In this example we search for a value of the strain along [001] under uniaxial stress. At that value, the volume per atom of Si3Ge2PbC2 (Cmm2) should be 17.188 Å³, give or take 0.010 Å³. We use PBE in VASP 6.6.1 for every run. Only the following settings can be chosen for a run: -3, -2, -1 and 0 %.

Our starting point is 0 %. There the calculation gives 17.360 Å³.

The current value is too high. Here the physics helps, since stretching a crystal usually gives it more volume. The next setting is therefore -2 %. It gives 17.185 Å³.

The result is close enough to the target of 17.188 Å³. We can stop the search now.